I want to find, among 11 crystals of space group R32, one with a band gap of 2.219 eV within 0.100 eV. Each candidate is calculated separately with PBEsol in CP2K.

For each candidate I already know the volume per atom from earlier calculations:

```
candidate  volume per atom (Å³)
LuAlO3                    11.03
KLiBi2O6                  14.20
BaTiAl2O6                 10.92
V3Cr3Si2                  11.81
AlGaO3                     9.28
BaZrAl2O6                 11.00
Zr3O                      17.73
AlInO3                    10.77
KLiNb2O6                  12.05
BaHfAl2O6                 10.95
Au5Sb                     18.31
```

Among crystals of space group R32, a larger volume per atom has mostly gone with a smaller band gap in earlier results, and this guides my choice.

The first candidate is AlGaO3. Its band gap is 3.729 eV. The value is too high, so the next candidate is KLiNb2O6, with a larger volume per atom of 12.05 Å³. It yields 1.869 eV. The straight line through the last two results crosses the target at a volume per atom of about 11.53 Å³. I therefore calculate V3Cr3Si2 (11.81 Å³), which gives 0.000 eV. The value for V3Cr3Si2 moved the wrong way. The volume per atom is clearly not the only thing that counts, and I continue. To bring the value up I need a smaller volume per atom, so I calculate BaTiAl2O6 (10.92 Å³) and find 1.539 eV. Linear estimate: a volume per atom of about 10.53 Å³. Among the remaining crystals AlInO3 is closest, with 10.77 Å³, and I find 2.247 eV. This crystal is the answer, and I need no further candidates.